## Searching among crystals of space group Pa-3 for a target shear modulus

Calculations with PET-MAD-S 1.6 in UPET are used to identify which of 11 crystals of space group Pa-3 has a shear modulus of 23.59 GPa, to within 3.00 GPa. They are done one candidate at a time.

The following table gives the volume per atom of the candidates, as obtained in earlier calculations.

```
candidate  volume per atom (Å³)
NiTe2                    21.928
RuS2                     14.989
PdP2                     15.793
CdSe2                    24.770
HgSe2                    26.084
CdS2                     21.273
ZnS2                     17.470
PtTe2                    24.860
ZnSe2                    20.832
GaP                      18.763
PdTe2                    25.289
```

Earlier results for crystals of space group Pa-3 show that those with a larger volume per atom mostly have a lower shear modulus. This guides the choice of the next candidate.

The calculation for ZnS2, the first candidate, yields 39.27 GPa.

Too high. We move to a larger volume per atom and take GaP, whose volume per atom is 18.763 Å³. The result is 60.16 GPa.

Against expectation, the result for GaP is further from the target than before. Other factors besides the volume per atom must play a role. We continue. Since the value lies above the target, NiTe2 follows, with its larger volume per atom of 21.928 Å³. It yields 33.87 GPa.

This is too high, so a crystal with a larger volume per atom is chosen next: PtTe2, with a volume per atom of 24.860 Å³. It gives 9.30 GPa.

Since the value lies below the target, CdSe2 follows, with its smaller volume per atom of 24.770 Å³. It yields 23.56 GPa.

After five runs, CdSe2 is found to have 23.56 GPa, which meets the target of 23.59 GPa.